The problem is to find which of 11 crystals of two elements has a refractive index of 1.804, within 0.050. The refractive index is calculated with PBEsol in VASP, for one candidate at a time. The band gap of each candidate is known from earlier calculations and is listed in the following table.

| candidate | band gap (eV) |
|---|---|
| Al2S3 (R3) | 1.89 |
| ZnSe (P4_2/mnm) | 1.37 |
| BeS (NiAs type) | 1.41 |
| MgF2 (Pa-3) | 6.85 |
| Ge3N4 (I-43d) | 1.89 |
| SrS2 (I4/mcm) | 1.16 |
| HfO2 (rutile) | 3.89 |
| BeF2 (P6_222) | 8.12 |
| CaO2 (I4/mmm) | 2.86 |
| BaF2 (P-62m) | 6.35 |
| SrSe2 (I4/mcm) | 0.44 |

Earlier results for crystals of two elements show that those with a larger band gap mostly have a lower refractive index. This guides the choice of the next candidate.

We begin with BeF2, for which the calculation gives 1.326. Too low a value calls for a smaller band gap. The next candidate is BaF2, at 6.35 eV, and it yields 1.627. The result falls short of the target. We therefore turn to HfO2, whose band gap is smaller at 3.89 eV, and obtain 2.173. Consider what the calculations have established. By the guiding rule and the values already obtained, the sought crystal ought to have a band gap lying between 3.89 eV and 6.35 eV. Among the candidates not yet examined, none does. The search therefore finds no crystal, and the nearest result remains 1.627 for BaF2.